At which share of As replaced by Sb does the Poisson's ratio of GaIn5As6 (Cm) reach 0.347, within 0.002? Calculations with SevenNet-l3i5+D3(BJ) in SevenNet 0.13.0 should answer this. Only a fixed set of settings can be run here: 0, 16.7, 50, 83.3 and 100 %.

We start at 0 % and get 0.324. We started at the end of the range, and the result came out too low. That leaves settings on one side only. Next is 16.7 %, which gives 0.331. A linear estimate from the last two points puts the target near 55 %. We run the closest available setting, 50 %, and get 0.347. That is within the tolerance, so the search stops here.